### Screening crystals of space group Amm2 for a target transverse speed of sound

The task in this entry is to find, among 12 crystals of space group Amm2, one whose transverse speed of sound is 3.0 km/s within 0.1 km/s. Each candidate is calculated separately with PBEsol in GPAW.

I list the candidates with their mean atomic mass, which is known in advance.

```
candidate   mean atomic mass (u)
ZnCd3Te3S                 102.18
TaNbB2                     73.87
Al3BSb2As2                 60.64
TiTaGe2                    93.52
ZnCd3Se3S                  83.95
Si5Ge3                     44.79
Sc2AlGaAs4                 60.79
Al2In2As3P                 67.42
Al4AsP3                    34.47
BaSiO3                     42.68
TiCrH                      33.62
Al2In2SbP3                 62.29
```

In earlier results for crystals of space group Amm2, crystals with a higher mean atomic mass mostly had a lower transverse speed of sound. I rely on this when picking the next candidate.

Beginning with Al2In2SbP3, I get 2.8 km/s. Since the result lies below the target, I choose a candidate with a lower mean atomic mass. It is Al3BSb2As2 (60.64 u), and the result is 3.0 km/s. This is the crystal I was looking for.